**Finding the thickness of a film with (100) faces that gives TiO2 (rutile) a chosen ionisation energy**

Calculations with LDA in SIESTA are used to find out at which thickness of a film with (100) faces the ionisation energy of TiO2 (rutile) equals 7.96 eV, within 0.02 eV. Only the following settings are available for runs: 4.6, 6.9, 9.2 and 11.5 Å.

The run at 11.5 Å comes first and gives 7.78 eV.

An initial calculation at the limit of the range gave a value below the target. Only settings in one direction are therefore left, and 6.9 Å follows with 7.97 eV. This result is close enough to the target of 7.96 eV, and we stop here after two runs.